The question addressed was which of 15 crystals that contain aluminium attains an elastic constant C33 of 97.54 GPa, within 10.00 GPa. The elastic constant C33 was calculated successively for single candidates, using PET-OMAD-S with UPET.

The formation energy of each candidate is known from earlier calculations and is listed below.

```
candidate   structure  formation energy (eV/atom)
AlCuS2          I-42d                      -0.837
SrAl2Bi2     P6_3/mmc                      -0.256
ScAlGa4N6        P3m1                      -0.915
Al2In6AsP7       P3m1                      -0.266
Y2Al2GaN5         R3m                      -1.120
MgAlSi         P4/nmm                      -0.025
MgAl2Se2S2     I4_1md                      -1.081
Hf5NbAl2C4       P3m1                      -0.808
Al6SbAs4P          R3                      -0.385
Al5B2As7          R3m                      -0.138
AlGa7As6N2         R3                      -0.196
ScAl2GaN4       P-42m                      -1.258
ScAl2InN4        P4mm                      -1.037
Sc2AlIn2N5        R3m                      -0.979
Li2AlPb        P4/mmm                      -0.153
```

Since, for crystals that contain aluminium, a higher formation energy has mostly been accompanied by a lower elastic constant C33 in earlier results, candidates are chosen with this in view.

1. The first candidate was ScAl2InN4, for which an elastic constant C33 of 351.23 GPa was obtained.
2. A result above the target was obtained, so MgAlSi was selected, having a higher formation energy of -0.025 eV/atom. The calculation gave 93.26 GPa.

This crystal is therefore the one that was sought, and the search is ended.